The task is to find, among 12 films that contain gold, one whose work function is 3.54 eV within 0.06 eV. Candidates are calculated one by one with PBE, using CP2K 2026.2. Each candidate has a mean nearest-neighbour distance known from earlier calculations. These values appear in the following table.

```
candidate         crystal structure                     film  mean nearest-neighbour distance (Å)
Y3Au2(100)                        –   8 Å, Au at the surface                                2.942
In2Ni2AuSb2(001)                  –  10 Å, Au at the surface                                2.647
CoAuAs2(10-10)                P-3m1                   13.3 Å                                2.448
Cu2AuSn(10-10)                    –   7 Å, Au at the surface                                2.554
AlAu2(110)                        –   9 Å, Al at the surface                                2.717
CuAuSn(001)                       –  13 Å, Sn at the surface                                2.750
Ti2AuPt(100)                      –   9 Å, Au at the surface                                2.738
AlGaAu(111)                       –   7 Å, Al at the surface                                2.626
Y3AgAu(100)                       –   8 Å, Ag at the surface                                2.958
Ga2Au(111)                        –   7 Å, Ga at the surface                                2.674
AuPdPt3(100)                      –   8 Å, Au at the surface                                2.710
Li2Au5(100)                    C2/m                    9.4 Å                                2.735
```

Earlier results for films that contain gold show that those with a larger mean nearest-neighbour distance mostly have a smaller work function. This trend guides the choice of candidates.

A first calculation, for Ga2Au(111), yields a work function of 4.12 eV. With the last value too high, CuAuSn(001) is taken next, as its mean nearest-neighbour distance (2.750 Å) is larger. The calculation yields 4.57 eV. With CuAuSn(001), the result departs from the target rather than approaching it. This shows that the mean nearest-neighbour distance is not all that matters, and the search continues. Being too high, the value points to a larger mean nearest-neighbour distance. Accordingly, Y3AgAu(100) (2.958 Å) is calculated next, giving 3.50 eV. The crystal sought is therefore this one, found within the tolerance of the target after three runs.